Among 10 crystals with the fluorite structure, one with a lattice parameter a of 6.9040 Å to within 0.0700 Å is sought. Candidates are calculated one after another, using PBEsol in VASP 6.6.1.

The candidates and their known mean atomic mass are listed below.

| candidate | mean atomic mass (u) |
|---|---|
| PbO2 | 79.73 |
| PtSe2 | 117.67 |
| SnS2 | 60.94 |
| GeSn2 | 103.35 |
| WS2 | 82.65 |
| SrCl2 | 52.84 |
| MoS2 | 53.36 |
| TcN2 | 41.67 |
| SnO2 | 50.24 |
| SnSe2 | 92.22 |

For crystals with the fluorite structure, earlier results indicate that the lattice parameter a is mostly larger where the mean atomic mass is higher. This trend is used to select the next candidate.

1. SnSe2 is calculated first. Its lattice parameter a is 6.7599 Å.
2. With the value too low, the next choice is GeSn2, whose mean atomic mass of 103.35 u is higher. The calculation gives 6.8648 Å.

With this result the target of 6.9040 Å is met within the tolerance, and the search among the crystals ends here.